At which biaxial strain in the (0001) plane does the mean nearest-neighbour distance of Li2BrCl (P3m1) come to 2.3844 Å, within 0.0008 Å? This is determined below with PBEsol in VASP. The settings considered here are restricted to -1, 0, +1 and +2 %.

Starting at 0 %, the calculation gives 2.3899 Å. It is known that stretching a crystal usually moves its atoms apart. With the current value too high, the calculation was therefore repeated at −1 %, which yielded 2.3841 Å.

The result is therefore sufficiently close to the target of 2.3844 Å, and no further runs were needed. Exactly 2.3844 Å is estimated, by interpolation between the runs, to lie at about −0.95 %.